## Crystals that contain aluminium screened for mean nearest-neighbour distance

Among 9 crystals that contain aluminium, one with a mean nearest-neighbour distance of 1.78 Å (tolerance 0.04 Å) is sought. Each candidate is calculated in turn at the r2SCAN+D3(BJ) level in VASP. Candidates and their known mean atomic masses:

```
candidate,mean atomic mass (u)
AlGaPN (Pmm2),35
AlB6N7 (Fmm2),14
AlPO4 (I-42m),20
Al4B4PN7 (Pmm2),18
Al4AsP3 (R3m),34
Al2SbP (P4/mmm),52
Al4Te2SeS (P3m1),59
AlB7As8 (Fmm2),44
AlBPN (I2_12_12_1),21
```

Earlier results for crystals that contain aluminium show that those with a higher mean atomic mass mostly have a larger mean nearest-neighbour distance. This guides the choice of candidates.

The first candidate is Al4AsP3. Its mean nearest-neighbour distance comes out as 2.37 Å.

Since the value is above the target, AlB6N7 is chosen next for its lower mean atomic mass of 14 u. It yields 1.46 Å.

The linear estimate is a mean atomic mass of about 21 u. Among the candidates not yet calculated, AlBPN is closest with 21 u. It gives 1.80 Å.

The result matches the target, which identifies this crystal as the one sought and ends the search.